Aim of these runs: find the biaxial strain in the (001) plane at which the density of CaHf2O5 (Cmcm) comes to 7.18 g/cm³ within 0.01 g/cm³. Method: LDA, program: VASP. I can only run the calculations at -1.5, -0.75, 0, +0.75 and +1.5 %.

Run 1, at 0 %, gives 7.12 g/cm³.

The value so far is too low. Since stretching a crystal usually lowers its density, I moved to -0.75 %, which gives 7.18 g/cm³. That is within the tolerance, so I stop here after two runs.